# Finding the strain along [100] under uniaxial stress that gives GaHgCl4 (P-1) a chosen transverse strain

At which strain along [100] under uniaxial stress does the transverse strain of GaHgCl4 (P-1) reach -0.44 %, within 0.04 %? This section answers the question with HSE06+D3 calculations in VASP. The set of allowed settings is limited to -2.4, -1.2, +1.2 and +2.4 %.

At +1.2 %, the first run gives a value of -0.28 %.

We know that a crystal that is stretched in one direction usually shrinks across it. With the current value too high, this points to +2.4 % as the next setting, which gives -0.43 %. This meets the tolerance, and the search finishes.